**Finding the biaxial strain in the (0001) plane that gives CrFeO3 (R-3) a specified density**

For CrFeO3 (R-3), the biaxial strain in the (0001) plane is sought at which the density equals 5.47 g/cm³ within a tolerance of 0.01 g/cm³. The calculations are done with rigid-ion Morse in LAMMPS 22 Jul 2025. A run may be performed at each of the settings -2, -1, 0, +1 and +2 %, but at no other setting.

The search begins at 0 %, where the result is 5.35 g/cm³.

The result so far is too low, and since stretching a crystal usually lowers its density, the setting −1 % is the appropriate next step. It gives 5.41 g/cm³.

Drawing a straight line through the last two points puts the target near −2.0 %. The next run is therefore made at −2 %, the nearest available setting, and gives 5.47 g/cm³.

The target is thus met within the tolerance, and the search concludes after three runs.